**Search among crystals of three elements for a crystal with a prescribed band gap**

The aim was to identify, among 10 crystals of three elements, a crystal whose band gap is 1.07 eV to within 0.10 eV, with each candidate calculated in turn by vdW-DF-cx in SIESTA 5.4.2. Prior to these calculations, all structures were relaxed with PBE.

The following table lists the mean atomic mass, already known, for each of the candidates.

| candidate | structure | mean atomic mass (u) |
|---|---|---|
| AlInO3 | C2/m | 37.96 |
| Pt8Si7Ge | Pm | 114.37 |
| AlNiCu2 | Cmmm | 53.19 |
| SrPbO3 | I4/mcm | 68.56 |
| SrHfO3 | Imma | 62.82 |
| Mn3Co3Ge2 | Amm2 | 60.86 |
| HfTi3O8 | Pmm2 | 37.51 |
| HfGe3O8 | Immm | 43.70 |
| Cr3Fe3Sn2 | P-6m2 | 70.12 |
| AlGa2N3 | Cc | 34.74 |

In earlier results for crystals of three elements, crystals with a higher mean atomic mass mostly had a smaller band gap, which guides the selection here. The search starts with Pt8Si7Ge, which yields a band gap of 0.00 eV. Since the result falls short of the target, we moved to a lower mean atomic mass and calculated Cr3Fe3Sn2 (70.12 u), obtaining 0.00 eV. As the result is too low, AlNiCu2 was taken next because of its lower mean atomic mass, 53.19 u, and it gives 0.00 eV. With the result below the target, we turned to AlGa2N3, whose mean atomic mass of 34.74 u is lower, and found 2.39 eV. On a linear estimate, the target should be met at a mean atomic mass near 44.93 u. HfGe3O8, with a mean atomic mass of 43.70 u, is the nearest of the remaining crystals and gives 1.13 eV. The search therefore ends with this crystal, which is the one that was sought.